**The product of resistivity and mean free path of Pt (fcc) as a function of shear strain between [110] and [001]: locating a target value**

The question is at which shear strain between [110] and [001] the product of resistivity and mean free path of Pt (fcc) reaches 3.61 ×10⁻¹⁶ Ω m², within 0.01 ×10⁻¹⁶ Ω m². We answer it with rev-vdW-DF2 calculations in VASP. No settings other than 0, +1.2, +2.4 and +3.6 % can be used for a run.

The first run, at +2.4 %, gives 3.65 ×10⁻¹⁶ Ω m². The value is above the target. A single run does not show the direction, so we try +1.2 % next and obtain 3.59 ×10⁻¹⁶ Ω m². No available setting meets the tolerance. The target of 3.61 ×10⁻¹⁶ Ω m² falls between the results for the neighbouring settings +1.2 % and +2.4 %, yet both miss it by too much. Closest is +1.2 %, which gave 3.59 ×10⁻¹⁶ Ω m². Interpolating linearly between the two results, the target would be reached at about +1.6 %.